There are 10 point defects in crystals that contain tin to choose from. We want one whose defect formation energy is 0.98 eV, to within 0.10 eV. The defect formation energy is calculated for each candidate in turn, with GPAW at the PBEsol level. The maximum shift of a host atom of every candidate is already known from earlier calculations. Here they are.

```json
[
  {"candidate": "MnAuSn", "crystal structure": "half-Heusler", "defect": "Au vacancy, cell of 23 atoms", "max. shift of a host atom (Å)": 0.26},
  {"candidate": "Si5Sn2C", "crystal structure": "Cmm2", "defect": "Si vacancy (site 1 of 3), cell of 31 atoms", "max. shift of a host atom (Å)": 0.56},
  {"candidate": "Si14GeSn", "crystal structure": "P-42m", "defect": "Ge-on-Si antisite (site 4 of 5), cell of 32 atoms", "max. shift of a host atom (Å)": 0.04},
  {"candidate": "Si5Sn", "crystal structure": "I-4m2", "defect": "F interstitial, cell of 31 atoms", "max. shift of a host atom (Å)": 0.02},
  {"candidate": "Sn3Se4S2", "crystal structure": "–", "defect": "Sn vacancy (next to 1 S and 5 Se), sheet, cell of 26 atoms", "max. shift of a host atom (Å)": 2.29},
  {"candidate": "Si3Ge4Sn", "crystal structure": "P3m1", "defect": "Si vacancy (site 1 of 3), cell of 31 atoms", "max. shift of a host atom (Å)": 0.55},
  {"candidate": "Hf2SnS6", "crystal structure": "–", "defect": "S vacancy (next to 1 Hf and 2 Sn), sheet, cell of 26 atoms", "max. shift of a host atom (Å)": 0.50},
  {"candidate": "SiGe4SnN8", "crystal structure": "Pm", "defect": "H interstitial, cell of 29 atoms", "max. shift of a host atom (Å)": 0.84},
  {"candidate": "Si3Ge5Sn2", "crystal structure": "I-4m2", "defect": "Ge vacancy (site 1 of 3), cell of 29 atoms", "max. shift of a host atom (Å)": 0.42},
  {"candidate": "SnO2", "crystal structure": "P4_2/mnm", "defect": "H interstitial, cell of 25 atoms", "max. shift of a host atom (Å)": 0.38}
]
```

In earlier results for point defects in crystals that contain tin, candidates whose maximum shift of a host atom is larger mostly have a defect formation energy that is higher. We rely on this when choosing.

Candidate 1 is the Sn vacancy in Sn3Se4S2. It gives 2.47 eV. The result is above the target. The next candidate should have a smaller maximum shift of a host atom. We take the H interstitial in SiGe4SnN8, whose maximum shift of a host atom is 0.84 Å, and get 0.94 eV. This is the crystal the search was after. It took two runs to find it.